Dependence of the Fermi velocity of TiSi (Cmmm) on pressure

Calculations with PBEsol in GPAW are used to find the pressure at which TiSi (Cmmm) has a Fermi velocity of 4.45 ×10⁵ m/s, within 0.02 ×10⁵ m/s. Runs are restricted to 0, 2.5, 5 and 7.5 GPa.

A first run is made at 5 GPa and gives 4.55 ×10⁵ m/s.
The value lies above the target. To establish the direction, a further run is made at 2.5 GPa, which gives 4.45 ×10⁵ m/s.
The target of 4.45 ×10⁵ m/s is thereby met within the tolerance. No further runs are needed.